Here the aim was a band gap of 4.170 eV, within 0.080 eV, among 9 crystals of three elements. Each candidate was calculated in turn at the PBE0@PBE level in GPAW 26.7.0. Each structure had been relaxed with r2SCAN before the present calculations. For every candidate, the mean atomic mass is available beforehand, as listed below.

| candidate | structure | mean atomic mass (u) |
|---|---|---|
| K2PdF4 | P4/mmm | 37 |
| Li4Se3S | P3m1 | 37 |
| MgHgS2 | R3m | 72 |
| K6Si2O7 | P2_1/c | 27 |
| AgNO3 | R-3c | 34 |
| Ag3AsSe3 | R3c | 91 |
| Si7GeC8 | Cm | 23 |
| AlIn2N3 | Imm2 | 50 |
| In2HgSe4 | I-4 | 107 |

In earlier results for crystals of three elements, those with a higher mean atomic mass were mostly found to have a smaller band gap, and the candidates were selected accordingly.

With K6Si2O7 as the first candidate, the band gap is 6.107 eV. Next, MgHgS2 was chosen for its higher mean atomic mass of 72 u, since the previous value was too high. It yields 2.339 eV. From the last two results, a straight line meets the target at a mean atomic mass of roughly 50 u. Among those left, AlIn2N3 is nearest with 50 u, and its result is 2.174 eV. Against the expected trend, AlIn2N3 moved the result further from the target. Since the mean atomic mass does not account for everything, we continued. Next, AgNO3 was chosen for its lower mean atomic mass of 34 u, since the previous value was too low. It yields 4.188 eV. Accordingly, this is the crystal being sought, found after four runs.